The aim here is to find the pressure for which KLaTiO4 (P4/nmm) has a band gap of 2.541 eV, to within 0.005 eV. Calculations were carried out with Quantum ESPRESSO at the AM05 level. Structural relaxation had been carried out with PBEsol before the present calculations. Runs are available at 0, 2.5, 5 and 7.5 GPa and at no other settings.

The first run, at 0 GPa, gives 2.469 eV. An undershoot at the very first run, which used the outermost setting, leaves a single direction open. Moving one step in that direction, to 5 GPa, gives 2.540 eV. With the target of 2.541 eV now matched within the tolerance, the search ends after two runs.